The question is which of 12 crystals that contain antimony has an effective electron mass of 0.143 mₑ, to within 0.010 mₑ. Candidates are calculated one after the other with r2SCAN in VASP. Previous calculations have determined the band gap of all candidates. The table gives these results.

```
candidate	structure	band gap (eV)
Al2In4SbP5	Cm	0.519
Ga4Sb2AsP	P-42m	0.366
YPtSb	half-Heusler	0.444
Al3GaSb2As2	Cmm2	0.752
Ba2Ca2BiSbS	I4mm	0.860
Y3Au3Sb4	I-43d	0.788
AlIn3Sb2As2	C2	0.490
Sn2Sb2O7	Fd-3m	2.387
Ga5SbAs2P2	Imm2	0.843
Al2Ga2InSb5	Cm	0.826
Mg2Sb2O7	C2/m	2.914
Al4GaSb5	Imm2	1.251
```

Earlier work on crystals that contain antimony links the band gap to the effective electron mass. Where the band gap is larger, the effective electron mass is mostly larger as well. This guides the selection.

First, AlIn3Sb2As2 is examined. Its effective electron mass is 0.036 mₑ. The value falls short of the target, so the search moves to a larger band gap. The next candidate, Al4GaSb5, has 1.251 eV. It yields 0.177 mₑ. Fitting a straight line through the last two results points to a band gap of about 1.067 eV. Ba2Ca2BiSbS is the closest candidate left, at 0.860 eV, and gives 0.238 mₑ. With Ba2Ca2BiSbS, the value moved away from the target instead of toward it. The band gap does not account for everything. The search is continued. Since the result is too high, a candidate with a smaller band gap is chosen. Al2In4SbP5 has a band gap of 0.519 eV and gives 0.118 mₑ. Since the result is too low, a candidate with a larger band gap is chosen. Al3GaSb2As2 has a band gap of 0.752 eV and gives 0.139 mₑ. This is the crystal that was looked for. No further candidate needs to be examined.